### Value of share of S replaced by Se giving a required mean nearest-neighbour distance for ZrS2 (CdI2 type)

Sought: the share of S replaced by Se at which ZrS2 (CdI2 type) has a mean nearest-neighbour distance of 2.620 Å, within 0.006 Å. Calculated with rev-vdW-DF2 in CP2K 2026.2. The settings open to calculation are 0, 25, 50, 75 and 100 %, and no others.

At 0 % the result is 2.573 Å. Run one, at the limit of the range, gave too low a value, which leaves the settings on one side. Of these, 50 % is next and yields 2.608 Å.

A straight line through the last two runs reaches the target at about 67 %. The nearest available setting, 75 %, gives 2.638 Å. The search ends without a match. The results for 50 % and 75 %, which are neighbours, bracket 2.620 Å, yet both fall outside the tolerance. The closest is 50 % at 2.608 Å, and linear interpolation puts the target near 60 %.